### Finding the pressure that gives ZrPtS4 (P2/c) a chosen minimum direct gap

This section searches for the pressure that brings the minimum direct gap of ZrPtS4 (P2/c) to 0.669 eV, to within 0.020 eV, using PBE+D3(BJ) calculations in the unnamed code. The choice is limited to 0, 1, 2 and 4 GPa, since these are the only settings at which runs can be made.

A first run is made at 1 GPa. It gives 0.779 eV.

The value is too high, but one run alone does not show the direction. A run at 4 GPa follows and gives 0.459 eV.

Following a straight line through the last two runs, the target lies near 2.0 GPa. The next run uses 2 GPa, the nearest setting, and gives 0.659 eV.

The result lies within the tolerance, and the search stops here.